Picking a crystal by its Debye temperature from crystals that contain antimony

Among 12 crystals that contain antimony, which one has a Debye temperature of 299.54 K, within 8.00 K? I find out with PET-OMAD-S calculations in UPET 0.3.1, one crystal at a time. Before starting, I list the mean nearest-neighbour distance of the candidates, which earlier calculations have already provided.

| candidate | structure | mean nearest-neighbour distance (Å) |
|---|---|---|
| Al3SbP2 | P3m1 | 2.4113 |
| TaNbRu2Sb2 | P-4m2 | 2.6507 |
| HfIrSb | half-Heusler | 2.7162 |
| Al4Sb3As | I-42m | 2.5515 |
| Cu3SbTe4 | P-43m | 2.6944 |
| Al2Ga2SbN3 | Pm | 1.9690 |
| MgZnSi2Sb2As2 | C2 | 2.4756 |
| Al2Ga2SbN3 | Cm | 1.9760 |
| Mg4Ag4SbAs3 | P-43m | 2.6984 |
| In5Sb4As | R3m | 2.7636 |
| Al5SbAs4 | R3m | 2.4751 |
| Sc4SbAs3 | Pm-3m | 2.7626 |

For crystals that contain antimony, a larger mean nearest-neighbour distance has mostly gone with a lower Debye temperature in earlier results, and this guides my choice.

Starting with Cu3SbTe4, I find 163.12 K. This is too low, so I take a crystal with a smaller mean nearest-neighbour distance next: Al5SbAs4, whose mean nearest-neighbour distance is 2.4751 Å. It gives 336.59 K. I draw a straight line through the last two points and read off a mean nearest-neighbour distance of about 2.5219 Å. Among those left, Al4Sb3As (2.5515 Å) is nearest, and I get 298.37 K. It matches the target of 299.54 K within the tolerance, so this is the crystal I was looking for.